Task: find the strain along [001] under uniaxial stress at which the uniaxial stress of CdSe (rock salt) reaches 0.777 GPa within 0.090 GPa, using MACE-MPA-0 calculations in MACE. The search is restricted to the settings -1.5, -0.75, +0.75 and +1.5 %.

A first run at −1.5 % yields −1.272 GPa. Value too low. Since more stretching needs more tensile stress, next: −0.75 %, giving −0.599 GPa.

Drawing a straight line through the last two results gives roughly +0.78 %. The closest setting, +0.75 %, yields 0.527 GPa. Going on in the same direction, the run at +1.5 % gives 0.997 GPa. Between neighbouring settings +0.75 % and +1.5 % the result passes 0.777 GPa without coming within the tolerance. Best: +1.5 %, 0.997 GPa. Interpolated estimate: about +1.15 %.

The table below gathers these runs in sequence.

| strain (%) | uniaxial stress (GPa) |
|---|---|
| −1.5 | −1.272 |
| −0.75 | −0.599 |
| 0.75 | 0.527 |
| 1.5 | 0.997 |